Finding a target volume per atom among crystals of four elements

Among 10 crystals of four elements, which one has a volume per atom of 19.6 Å³, within 0.8 Å³? I find out with rev-vdW-DF2 calculations in CP2K, one crystal at a time. I list the known mean atomic mass for each candidate here.

| candidate | mean atomic mass (u) |
|---|---|
| SnPb2Sb2Te6 (R3m) | 140.2 |
| Si3Ge2Sn3C4 (P3m1) | 52.8 |
| HfSnTe2S2 (Imma) | 102.8 |
| Hf2Sn2Se3S5 (Pm) | 82.6 |
| Ge2SnSb2Te6 (R3m) | 115.7 |
| Ta2MoCN2 (Amm2) | 83.0 |
| InBSbN (P3m1) | 65.3 |
| TaSbAs2F2 (P-6m2) | 81.8 |
| TiTaSiGe (Pmmm) | 82.4 |
| Sc3Al2InN6 (P31m) | 32.3 |

I choose the candidates using a trend from earlier results: among crystals of four elements, the volume per atom is mostly larger where the mean atomic mass is higher.

Starting with Ta2MoCN2, I find 11.3 Å³.

The result is below the target. I therefore choose Ge2SnSb2Te6, with a higher mean atomic mass of 115.7 u, and get 32.4 Å³.

A straight line through the last two results puts the target at a mean atomic mass of about 95.9 u. Of the candidates left, HfSnTe2S2 comes nearest (102.8 u), and it gives 28.1 Å³.

At this point I have to report that the search found nothing. From the rule I followed and the results collected, the mean atomic mass of the wanted crystal should lie between 83.0 u and 102.8 u. No candidate still on my list has a mean atomic mass in that range. For comparison, the closest result was Ta2MoCN2's, 11.3 Å³.